The density of MgCdTe2 (P3m1) as a function of biaxial strain in the (0001) plane

Calculations with PBE+D3(BJ) in SIESTA are used to find the biaxial strain in the (0001) plane at which the density of MgCdTe2 (P3m1) comes to 4.794 g/cm³, to within 0.008 g/cm³. Calculations are available only at -1.6, -0.8, 0, +0.8 and +1.6 %.

Starting at -1.6 %, the calculation gives 4.846 g/cm³. So far the result is too high. It is known that stretching a crystal usually lowers its density. The search therefore moves to 0 %, and the result there is 4.754 g/cm³. A linear estimate from the last two runs places the target at about -0.70 %. The run is made at -0.8 %, the nearest available setting, and gives 4.799 g/cm³. This lies within the tolerance, and no further runs are required.